We search 11 crystals of space group P-4m2 for a minimum direct gap of 1.8 eV within 0.1 eV, calculating each candidate separately with G0W0@PBE in ABINIT. All structures use geometries that PBE relaxed beforehand.

Below, we list the mean atomic mass that is already known for each candidate.

| candidate | mean atomic mass (u) |
|---|---|
| Al2SbAs | 62.7 |
| ZrTiO4 | 33.8 |
| ZrHfS4 | 66.3 |
| Zn2SeS | 60.4 |
| GaInN2 | 53.1 |
| ZrSnO4 | 45.7 |
| AlBN2 | 16.5 |
| HfSnO4 | 60.2 |
| ZrHfSe4 | 97.6 |
| InAlN2 | 42.5 |
| ScNbO4 | 33.6 |

In earlier results, crystals of space group P-4m2 whose mean atomic mass is higher mostly show a minimum direct gap that is smaller. The choice of candidates relies on this.

The first candidate is Al2SbAs, with a minimum direct gap of 1.1 eV. That is too low, so the next candidate has a lower mean atomic mass: GaInN2, at 53.1 u. It gives 0.6 eV. Against the rule of thumb, GaInN2 lands further from the target. The mean atomic mass alone does not decide the outcome. To raise the value, the next candidate is ScNbO4, with a lower mean atomic mass of 33.6 u. It gives 3.1 eV. A linear estimate from the last two results places the target near a mean atomic mass of 43.7 u. The closest remaining candidate is InAlN2, at 42.5 u, which yields 1.8 eV. With this result inside the tolerance, the search is complete.